### Search over biaxial strain in the (110) plane for a target density of Rb2CaH4 (I4/mmm)

At which biaxial strain in the (110) plane does the density of Rb2CaH4 (I4/mmm) come to 2.52 g/cm³, within 0.01 g/cm³? I used r2SCAN calculations in VASP 6.6.1 to find out. Calculations are possible at -3, -2, -1 and 0 % only, and at no other setting.

My first run was at 0 %, and the result is 2.40 g/cm³. So far the value is too low. Since stretching a crystal usually lowers its density, I moved to -2 %, which gives 2.48 g/cm³. A straight line through the last two runs reaches the target at about -3.0 %. The nearest setting available is -3 %, which gives 2.52 g/cm³. With this result the search is finished, after three runs in total.

The table below records every run, in the order in which I performed them.

```
strain (%)  density (g/cm³)
0                      2.40
-2                     2.48
-3                     2.52
```